To determine at which shear strain between [1-100] and [0001] the mean nearest-neighbour distance of Al5InN6 (P-3m1) comes to 2.0439 Å (within 0.0020 Å), we performed a series of SevenNet-0 calculations with SevenNet. Runs can be carried out only at 0, +1.8, +3.6 and +5.4 %, with no intermediate settings.

The search starts at 0 % with a result of 2.0651 Å. With the first run placed at one end of the range of settings and its result too high, all remaining candidates lie on a single side. Among them, +1.8 % comes next, and it gives 2.0566 Å. This moves toward the target without reaching it, and the next run, further on at +3.6 %, yields 2.0484 Å. The linear estimate based on the last two runs is about +4.6 %, and the closest setting that can be used, +5.4 %, gives 2.0401 Å. No available setting reproduces 2.0439 Å within the tolerance. The results for the neighbouring settings +3.6 % and +5.4 % enclose the target, and the one for +5.4 %, 2.0401 Å, comes closest. Interpolating linearly between them places the target at about +4.6 %.